Which of 11 crystals that contain tantalum has a formation energy of -3.096 eV/atom, within 0.100 eV/atom? The formation energy is calculated for one candidate at a time with RPBE in SIESTA 5.4.2.

The candidates and their known mean atomic masses are listed here.

```
candidate          mean atomic mass (u)
Hf2Ta3C5 (R-3m)                    96.0
LiTaO3 (R3c)                       47.2
Ta3Al3C5 (Cm)                      62.2
TaMoN2 (P6_3/mmc)                  76.2
Sc2TaNbO8 (P2)                     41.0
Ta2SiGe3 (Amm2)                   101.3
Ta2O5 (I4/mmm)                     63.1
TaIrO4 (P2_1/c)                    72.9
Ta2WGe6 (C222)                    109.1
HfTaC (R3m)                       123.8
K2TaNbO6 (R3m)                     44.8
```

Earlier results for crystals that contain tantalum show that those with a higher mean atomic mass mostly have a higher formation energy. This guides the choice of candidate. For Ta2WGe6, the first candidate, the formation energy comes out at -0.011 eV/atom. The value lies above the target, so Sc2TaNbO8, whose mean atomic mass of 41.0 u is lower, is calculated next, giving -3.051 eV/atom. With the target of -3.096 eV/atom met within the tolerance, the search ends here, after two runs, with this crystal.